Sought here is the biaxial strain in the (0001) plane that gives SnSiO4 (P312) a strain normal to the plane of 1.34 % within 0.10 %. The values come from PBEsol in VASP. At settings other than -3, -1.5, +1.5 and +3 %, no runs can be done.

First run: -1.5 %, giving 0.97 %. The value so far is too low. Since a crystal that is stretched in a plane usually gets thinner across it, the next run moves to -3 %, which gives 1.30 %. This falls within the tolerance, so the search for 1.34 % ends with two runs.